Calculations with r2SCAN in the unnamed plane-wave code are run on one candidate at a time to find which of 11 crystals of space group R-3c has a lattice parameter a of 5.52 Å, within 0.03 Å. Each candidate's mean atomic mass was already known, and these values are collected below.

```
candidate,mean atomic mass (u)
LaFeO3,48.6
ScAlO3,24.0
ScBO3,20.8
LaAuO3,76.8
Al2O3,20.4
LaAlO3,42.8
LuAlO3,50.0
LaCoO3,49.2
LaCuO3,50.1
In2O3,55.5
LuBO3,46.8
```

Since earlier results for crystals of space group R-3c show that those with a higher mean atomic mass mostly also have a larger lattice parameter a, the mean atomic mass served as a guide in choosing the next candidate.

Calculating ScBO3 first yields a lattice parameter a of 4.76 Å.

Being below the target, this calls for a higher mean atomic mass. The next candidate is therefore In2O3, whose mean atomic mass of 55.5 u leads to 5.51 Å.

The search ends with In2O3, whose value of 5.51 Å meets the target after two runs in total.